# Search over biaxial strain in the (001) plane for a target volume per atom in Y2Sc2InN5 (I4mm)

The aim is to determine the biaxial strain in the (001) plane for which Y2Sc2InN5 (I4mm) attains a volume per atom of 13.316 Å³, within a tolerance of 0.030 Å³. The calculations are carried out in SIESTA 5.4.2 with PBE. Calculations are available only at the following settings: -2, -1, 0, +1 and +2 %.

At +1 %, the initial calculation yields 13.485 Å³. So far the result is too high. It is known that stretching a crystal usually gives it more volume. The search therefore moves to -1 %, which yields 13.185 Å³.

A straight line through the last two runs reaches the target at about -0.1 %. The nearest available setting is 0 %, which gives 13.316 Å³. This value meets the target of 13.316 Å³ within the tolerance, which concludes the search.